Screening crystals of three elements by volume per atom

Among 8 crystals of three elements, I search for a volume per atom of 17.8 Å³ within 0.6 Å³, using PBEsol in the unnamed code for one candidate after another. The table gives the known mean atomic mass of each candidate.

| candidate | mean atomic mass (u) |
|---|---|
| CdSn5Se6 (C2/m) | 98.32 |
| Hf3Al3C5 (P6_3/mmc) | 61.50 |
| Zr3Al3C5 (P6_3/mmc) | 37.70 |
| AlAgSi (P4/nmm) | 54.31 |
| Ti3Al3C5 (P6_3/mmc) | 25.87 |
| Al2In3Sb5 (I-4m2) | 100.72 |
| MnFe4Pd5 (P2/m) | 81.04 |
| TiAl6Ru3 (Amm2) | 51.30 |

Earlier results for crystals of three elements show that those with a higher mean atomic mass mostly have a larger volume per atom. I used this to choose among the candidates. Starting with Hf3Al3C5, I obtain a volume per atom of 11.7 Å³. Since the value is below the target, I choose MnFe4Pd5, whose mean atomic mass is higher at 81.04 u. Its result is 13.4 Å³. The result is too low. I move to a higher mean atomic mass and try CdSn5Se6 (98.32 u), which gives 25.8 Å³. The search ends here with no match. Judging by what I have computed and by the rule I followed, the mean atomic mass should lie between 81.04 u and 98.32 u. Among the candidates I have not yet tried, none lies there. Of all the crystals I did compute, MnFe4Pd5 came closest, with 13.4 Å³.